## Determination of the share of Ge replaced by Sn at which WSiGe (Cmmm) reaches a target lattice parameter c

This search determines the share of Ge replaced by Sn that brings the lattice parameter c of WSiGe (Cmmm) to 4.6398 Å, within 0.0020 Å. Calculations use r2SCAN and are performed in the unnamed plane-wave code. Runs are available only at the following settings: 0, 8.33, 12.5 and 25 %.

First run: setting 25 %, result 4.6699 Å.
First run: boundary setting, value too high. Consequently only one direction is open. The next run, with 12.5 %, returns 4.6487 Å.
Assuming a linear dependence between the last two runs gives 7.3 %. The closest setting available, 8.33 %, yields 4.6389 Å.
The search is terminated: the tolerance is satisfied after three runs.

The table records each run in the sequence in which it was performed.

```json
[
  {"share replaced (%)": 25, "c (Å)": 4.6699},
  {"share replaced (%)": 12.5, "c (Å)": 4.6487},
  {"share replaced (%)": 8.33, "c (Å)": 4.6389}
]
```